The biaxial strain in the (0001) plane is adjusted until the density of Hf4SeS7 (P3m1) lies within 0.02 g/cm³ of 6.64 g/cm³. Each run uses MACE-MPA-0+D3(BJ) as implemented in MACE. Runs could be carried out at -2.25, -1.5, -0.75 and 0 % and at no other setting.

A first calculation is made at 0 %. It yields 6.44 g/cm³. The value obtained so far was too low. It is known that stretching a crystal usually lowers its density. The next run therefore used -1.5 %, on the side this points to. It gave 6.59 g/cm³. Drawing a straight line through the last two points places the target near -2.00 %. At -2.25 %, the nearest setting, the result is 6.67 g/cm³. No available setting gives a result within the tolerance. The target of 6.64 g/cm³ is bracketed by the neighbouring settings -2.25 % and -1.5 %. Of these, -2.25 % comes closest, with 6.67 g/cm³. A straight line through the two results meets the target at roughly -1.97 %.